Target: a lattice parameter a of 3.2104 Å for ZrRu (CsCl type), within 0.0030 Å. Setting to vary: pressure. Each value is calculated with PBE in SIESTA. The available settings are 0, 3, 6 and 12 GPa. No other values can be run.

Starting at 6 GPa gives 3.2398 Å. We try 12 GPa next, because the value is too high and pressure usually shortens the lattice parameters. The run gives 3.2115 Å. The result lies within the tolerance, so the search is over.